# The volume per atom of NiPt3Si4 (Pm) and the biaxial strain in the (001) plane needed to hit the target

To see where the volume per atom of NiPt3Si4 (Pm) comes to 14.31 Å³ within 0.03 Å³, I varied the biaxial strain in the (001) plane and calculated each case with PBE in VASP. I can't choose the setting freely. The runs can be done at -2, -1, 0, +1 and +2 % and at no other values.

I started at −1 % and got 14.45 Å³. The value so far was too high. Since stretching a crystal usually gives it more volume, I knew which side to go to, and the next run at −2 % gave 14.31 Å³. This is close enough to 14.31 Å³, and the search ended with that run.